### Adjusting pressure to obtain a given density for SiGe (zinc blende)

Using CP2K with LDA, I determine at which pressure the density of SiGe (zinc blende) is 4.233 g/cm³, to within 0.009 g/cm³. The set of settings I can compute is fixed to 0, 1, 2, 3 and 4 GPa, and no other setting can be checked.

I begin with a run at 0 GPa and obtain 4.062 g/cm³.

So far the value is too low. It is known that pressure raises the density. I therefore choose 2 GPa as the next setting and obtain 4.153 g/cm³.

Drawing a straight line through the last two runs puts the target at roughly 3.8 GPa. I take 4 GPa, the nearest available, and get 4.238 g/cm³.

This is within the tolerance, so I stop here.